Among 9 crystals of space group R3m, which one has a mean nearest-neighbour distance of 2.4341 Å, within 0.0300 Å? PBE calculations in CP2K are run for one candidate at a time. For every candidate, the mean atomic mass is already known. It is listed below.

| candidate | mean atomic mass (u) |
|---|---|
| AlBSb2 | 70 |
| Cd7Te5Se2 | 113 |
| NbSiC2 | 36 |
| Al2Ga2InP5 | 46 |
| HfMoCN | 75 |
| CdPbSe2 | 119 |
| Ga4AsP2N | 54 |
| LuMnCoO4 | 50 |
| Al2Ga2Sb3As | 79 |

Trend for crystals of space group R3m: higher mean atomic mass, mostly larger mean nearest-neighbour distance. Used to guide the search. Ga4AsP2N is calculated first. It gives 2.2566 Å. Too low, so the search moves to a higher mean atomic mass. AlBSb2 has 70 u and gives 2.4173 Å. That matches 2.4341 Å. Search done after two runs.